Finding the pressure that gives Zn3Ge2 (P4/mbm) a target density

The target here is a density of 6.964 g/cm³ for Zn3Ge2 (P4/mbm), accepted within 0.060 g/cm³. Runs at different values of the pressure are calculated with PBE in GPAW 26.7.0 until one meets it. The set of settings for which runs can be carried out is fixed to 0, 4, 8, 12 and 16 GPa.

The starting point is 0 GPa, and the result there is 6.214 g/cm³. The current result is too low. Since pressure raises the density, the next setting is chosen on the side that corrects this, which is 4 GPa. It gives 6.613 g/cm³. The last two results define a straight line that reaches the target at about 7.5 GPa. Since the closest setting available is 8 GPa, the next run uses it and gives 6.925 g/cm³. With this result inside the tolerance, the workflow stops, having used three runs in total.

The table below lists every run described above, in the order in which it was made.

```
pressure (GPa),density (g/cm³)
0,6.214
4,6.613
8,6.925
```